Finding the thickness of a film with (110) faces that gives MnGa (P4/mmm) the wanted net spin moment per atom

The question here is what thickness of a film with (110) faces brings the net spin moment per atom of MnGa (P4/mmm) to 1.92 μB, to within 0.02 μB. Calculations with r2SCAN in VASP answer it. The crystal structures were relaxed with PBE beforehand. For this check, the available settings are 3.8, 7.7, 11.5 and 15.3 Å, so the answer has to come from one of those.

Run 1 at 15.3 Å comes out at 1.55 μB.

First run: an extreme setting, and the value is too low. There is nothing further out in that direction, so the search moves the other way. 11.5 Å gives 1.56 μB.

Good direction, too small a step. At 7.7 Å the result is 1.65 μB.

The value is closer but not there yet, so 3.8 Å is next. It gives 1.91 μB.

That is within the tolerance, so the search stops here.